Our goal here is an ionisation energy of 5.14 eV for Si (diamond), within 0.01 eV. We vary the thickness of a hydrogen-capped film with (001) faces and calculate each setting with WC in SIESTA. We can only run calculations at 5.4, 6.8, 8.2 and 9.5 Å, so those are the settings we have to work with.

Running first at 9.5 Å, we get 5.07 eV. Starting at an end of the range, we get a value that is too low. That leaves one direction to search in. 6.8 Å comes next and gives 5.25 eV.

Since 6.8 Å and 9.5 Å bracket the target, we go to 8.2 Å, between the two, and get 5.14 eV. That is within the tolerance, so we stop here after three runs.